# Searching among crystals of space group Cm for a wanted mean nearest-neighbour distance

Using PBE in the unnamed plane-wave code, we calculate the mean nearest-neighbour distance of one candidate at a time, looking among 13 crystals of space group Cm for one that gives 2.52 Å within 0.03 Å. We already have the mean atomic mass for all the candidates, as listed here.

```
candidate     mean atomic mass (u)
AlIn2BN4                      40.4
ScAl3Ga2N6                    29.1
Li4GeCS6                      25.4
Al4SbAs2P                     51.3
NaSn2HO5                      37.9
MgCuO2                        30.0
TaW5N6                        98.7
SiGe2Pb                       95.1
Ti6TaVC4                      47.3
HfNbSiGeO8                    41.7
AlGaIn2P4                     56.3
Cs2SnI3BrCl2                 101.8
Ga3InAs4                      78.0
```

When we look at earlier results for crystals of space group Cm, a higher mean atomic mass tends to go with a larger mean nearest-neighbour distance. That gives us a sensible way to choose. First up is Cs2SnI3BrCl2, for which we obtain 2.98 Å. To bring the value down toward the target, we try AlGaIn2P4, with a lower mean atomic mass of 56.3 u. The result is 2.43 Å. Too low. The next candidate should have a higher mean atomic mass, so we take SiGe2Pb, at 95.1 u, and get 2.52 Å. This is within the tolerance of the target, so this crystal is the one we were looking for.